The aim is to find the pressure at which MgZn3O4 (Pm) has a volume per atom of 11.92 Å³ to within 0.03 Å³, using PBE in Quantum ESPRESSO. Calculations can only be run at the following settings: 0, 2, 4, 6 and 8 GPa.

A first calculation at 0 GPa yields 12.29 Å³. The current value is too high. As pressure lowers the volume per atom, 4 GPa is the sensible next step, and it gives 11.93 Å³. That falls within the tolerance, which ends the search after two runs.